Finding the strain along [001] under uniaxial stress that gives Ba2TiSnO6 (Fm-3m) a chosen volume per atom

The aim is to find the strain along [001] under uniaxial stress at which Ba2TiSnO6 (Fm-3m) has a volume per atom of 13.44 Å³, within 0.01 Å³. The runs were made with PBEsol in VASP. The choice is limited to -2, -1, 0, +1 and +2 %, since these are the only settings at which runs can be made.

The first run, at 0 %, gives 13.37 Å³. Here the value is too low, and stretching a crystal usually gives it more volume. This points to +1 % as the next setting, which yields 13.43 Å³. Since this falls within the tolerance, the search is complete after two runs.